The task is to find, among 12 crystals that contain copper, a crystal with an elastic constant C13 of 114.5 GPa. The tolerance is 4.0 GPa. The calculations use MACE-MPA-0 in MACE 0.3.16, one candidate at a time.

The table below gives the volume per atom for each candidate. These values come from earlier calculations.

| candidate | volume per atom (Å³) |
|---|---|
| Zn2AlCuTe4 (I-42m) | 29.13 |
| CoCuMo2 (P3m1) | 13.96 |
| GaCuS2 (P3m1) | 19.34 |
| Al2CuPt (P4mm) | 14.54 |
| YGaCu2O4 (P-3m1) | 13.83 |
| AlCdCuHgSe4 (I-4) | 26.09 |
| Ti2GaCuSe6 (R3) | 21.10 |
| Ga2CuPS2 (I-4m2) | 19.86 |
| TiCu2Mo (P4mm) | 13.96 |
| GaCuBSe4 (I-4) | 21.04 |
| Cu4SnAs10 (R3m) | 22.88 |
| AlCu2Ir (P4/mmm) | 13.00 |

Among crystals that contain copper, a larger volume per atom mostly goes with a lower elastic constant C13. Earlier results show this. We use it to choose the next candidate.

1. First, GaCuBSe4 is calculated. Its elastic constant C13 is 29.4 GPa.
2. The value is too low. We therefore choose a crystal with a smaller volume per atom. That crystal is AlCu2Ir, with 13.00 Å³. It gives 180.3 GPa.
3. The result is too high. The search moves to a larger volume per atom. The next candidate is Ga2CuPS2, at 19.86 Å³. It yields 58.5 GPa.
4. The value lies below the target. So the next candidate should have a smaller volume per atom. We take CoCuMo2, whose volume per atom is 13.96 Å³. The result is 113.0 GPa.

This value is close enough to 114.5 GPa. The search is complete after four runs.